Screening crystals that contain osmium by longitudinal speed of sound

The task: among 14 crystals that contain osmium, find one with a longitudinal speed of sound of 6.234 km/s, within 0.100 km/s. Each candidate takes a PET-MAD-S 1.6 calculation in UPET 0.3.1, run one after another. Here are the candidates with their known mean atomic mass:

| candidate | structure | mean atomic mass (u) |
|---|---|---|
| OsO3 | ReO3 type | 60 |
| HfOs | CsCl type | 184 |
| OsSi | CsCl type | 109 |
| LuYMgOs | F-43m | 120 |
| OsS2 | Pa-3 | 85 |
| Al4RuOs | Pmc2_1 | 67 |
| LuYAgOs | F-43m | 140 |
| OsPb | P2_13 | 199 |
| LuYCuOs | F-43m | 129 |
| Ta4Ru3Os | C2 | 152 |
| TiOs | CsCl type | 119 |
| YMgScOs | F-43m | 87 |
| LuYAuOs | F-43m | 163 |
| RuOsAs4 | P2/m | 98 |

Earlier results show a rule for crystals that contain osmium: if the mean atomic mass is higher, the longitudinal speed of sound is mostly lower. The choice follows this rule.

1. The calculation for LuYAgOs, the first candidate, gives 3.550 km/s.
2. That is too low, so the next crystal should have a lower mean atomic mass: OsO3, with 60 u. It gives 7.354 km/s.
3. The last two results give a linear estimate of about 84 u for the mean atomic mass. Of the remaining crystals, OsS2, at 85 u, is nearest, and it gives 6.161 km/s.

That is close enough to the target of 6.234 km/s, so this crystal is the answer.